We seek the strain along [11-20] under uniaxial stress that brings the mean nearest-neighbour distance of AlGa6As4P3 (R3m) to 2.3956 Å. The tolerance is 0.0004 Å. Calculations use PBEsol in VASP 6.6.1. Calculations are available only at -3, -1.5, 0, +1.5 and +3 %.

A first run at 0 % yields 2.3947 Å. The value so far is too low. Since stretching a crystal usually moves its atoms apart, the next run uses +3 %. It gives 2.3966 Å. Drawing a straight line through the last two results points to about +1.4 %. At the nearest setting, +1.5 %, the result is 2.3957 Å. The target is reached within the tolerance. In total, three runs were made.